Search over share of Sb replaced by S for a specified lattice parameter a of GaIn3Sb4 (Cm)

The aim is to find the share of Sb replaced by S that brings the lattice parameter a of GaIn3Sb4 (Cm) to 14.994 Å, within a tolerance of 0.020 Å. The calculations are carried out with PET-MAD-S 1.6 in UPET. Only the settings 0, 6.25, 12.5 and 25 % were available for the calculations.

At 12.5 %, the result was 14.936 Å. As the value is too low and the direction is not yet known, a second point was calculated at 25 %. The result was 14.689 Å. The change was in the wrong direction. A run at 6.25 %, on the opposite side, gave 15.029 Å. No available setting gives a result within the tolerance. The two settings on either side of the target of 14.994 Å are 6.25 % and 12.5 %, and the closer of them is 6.25 %, which gave 15.029 Å. Linear interpolation between their results indicates a setting of about 8.6 %.

For reference, all runs are collected in the following table in chronological order.

```
share replaced (%)   a (Å)
12.5                14.936
25                  14.689
6.25                15.029
```